# H2C4SN (P2_1/c): setting the minimum direct gap by pressure

This brief seeks the pressure that brings the minimum direct gap of H2C4SN (P2_1/c) to 2.872 eV within 0.020 eV, using SG4 in VASP 6.6.1. Structures come from an earlier relaxation with r2SCAN+D3(BJ). The choice of setting is confined to 0, 2, 4 and 6 GPa.

The search starts at 6 GPa, which gives 2.577 eV. Because the opening run sat at an extreme of the range and fell short, the search can move in one direction only. 2 GPa is next and yields 2.746 eV.

By a linear estimate the target lies at about −1.0 GPa. The nearest setting is 0 GPa, and it returns 2.880 eV. That is close enough to 2.872 eV, and the search finishes here.